# Hunting through crystals that contain tin for a target elastic constant C33

I had 13 crystals that contain tin and wanted one with an elastic constant C33 of 161.42 GPa, give or take 6.00 GPa. Using PET-OMat-S in UPET, I calculated the elastic constant C33 for one candidate after another. Before choosing, it helps to look at the volume per atom of the candidates, which earlier calculations have already supplied. The table below gathers them.

| candidate | structure | volume per atom (Å³) |
|---|---|---|
| GaCo3SnS2 | R-3m | 14.9 |
| Co2AuSn | P4/mmm | 14.7 |
| Sn8Te4SeS3 | R-3m | 29.1 |
| Lu2Pd2Sn | P4/mbm | 21.1 |
| ZrSn3Se8 | R-3m | 27.8 |
| InNiAuSn | P3m1 | 20.2 |
| SiSn2Pb | R3m | 34.0 |
| AgAuSn2 | P3m1 | 24.0 |
| Sn5Te3Se2 | R-3m | 30.7 |
| ZrCo6Ge5Sn | P-6m2 | 13.8 |
| CdSnPbS3 | P3m1 | 24.2 |
| Si2Ge3Sn5 | R3m | 29.3 |
| InCu9Sn2 | P-6m2 | 15.5 |

Earlier results for crystals that contain tin show that those with a larger volume per atom mostly have a lower elastic constant C33, and I used this to guide my choice.

I began with ZrCo6Ge5Sn and got 398.29 GPa. The value is too high, so the next candidate has a larger volume per atom: Sn5Te3Se2, at 30.7 Å³, giving 53.89 GPa. By a straight line through the last two points, the target should lie at a volume per atom near 25.4 Å³. I chose CdSnPbS3 (24.2 Å³) and got 83.81 GPa. Since the value is too low, I chose InNiAuSn, with a volume per atom of 20.2 Å³, which is smaller. The result is 168.56 GPa. A linear estimate points to a volume per atom of roughly 20.5 Å³. Among the remaining crystals, Lu2Pd2Sn is closest at 21.1 Å³, and its result is 127.89 GPa. After five runs, the search ends without a match. Going by the results so far and the rule I used to steer the search, the crystal I was after should have a volume per atom between 20.2 Å³ and 21.1 Å³. Yet none of the candidates I had not tried falls in that range. The closest I came was InNiAuSn, at 168.56 GPa.